Question: which of 8 crystals that contain silicon has an effective electron mass of 0.33 mₑ, within 0.01 mₑ? The effective electron mass is calculated one candidate at a time with PBE in VASP. From earlier calculations, the band gap of each candidate is known:

| candidate | band gap (eV) |
|---|---|
| Cs2Na2SiO4 (P-1) | 2.9 |
| Si3GePb2N8 (Pm) | 0.6 |
| Sr3SiSe (P3m1) | 0.5 |
| Si3Ge (P-3m1) | 0.4 |
| ZrSiGePbO8 (P2) | 1.2 |
| BeCdSi2P4 (I-4) | 1.4 |
| CdSiAs2 (I-42d) | 0.4 |
| SiGeSn2N4 (Pma2) | 0.8 |

Earlier results for crystals that contain silicon show that those with a larger band gap mostly have a larger effective electron mass. This guides the choice of the next candidate. First candidate: SiGeSn2N4, effective electron mass 0.31 mₑ. To bring the value up, ZrSiGePbO8 is chosen for its larger band gap (1.2 eV). Result: 0.33 mₑ. This crystal is the one that was looked for, and the search ends.